Among 8 crystals of space group P6_222, we look for one with a maximum zone-centre phonon frequency without LO shift of 325.5 cm⁻¹, within 10.0 cm⁻¹. The maximum zone-centre phonon frequency without LO shift is calculated with SevenNet-l3i5 using SevenNet, for one candidate after another.

We begin with what is already known. Earlier calculations provide the mean nearest-neighbour distance for every candidate, and these values are collected here.

```
candidate  mean nearest-neighbour distance (Å)
WSi2                                    2.5760
MoSi2                                   2.5680
LaAl2B                                  2.4261
Mg2Co                                   2.6325
CrSi2                                   2.4717
Mg2Pt                                   2.7403
LaZn2B                                  2.3646
CrPb2                                   3.2363
```

For crystals of space group P6_222, a larger mean nearest-neighbour distance has mostly gone together with a lower maximum zone-centre phonon frequency without LO shift in earlier results. We use this to decide which candidate to try.

First we calculate Mg2Co and obtain 266.0 cm⁻¹.

That is too low, so the next candidate should have a smaller mean nearest-neighbour distance: MoSi2, at 2.5680 Å. It gives 328.6 cm⁻¹.

With this result the search ends: this crystal is the one that was looked for.